The target is a volume per atom of 32.215 Å³ for Bi5SbTe7Se2 (P3m1). A deviation of up to 0.020 Å³ is acceptable. We change the biaxial strain in the (0001) plane and calculate with PET-OMat-S+D3(BJ) in UPET. Only the following settings can be chosen for a run: -0.5, 0, +0.5 and +1 %.

Let us start with +0.5 %. The result is 32.340 Å³.

The current value is too high. Here the physics helps, since stretching a crystal usually gives it more volume. The next setting is therefore 0 %. It gives 32.225 Å³.

This value lies within the tolerance. The search ends after two runs.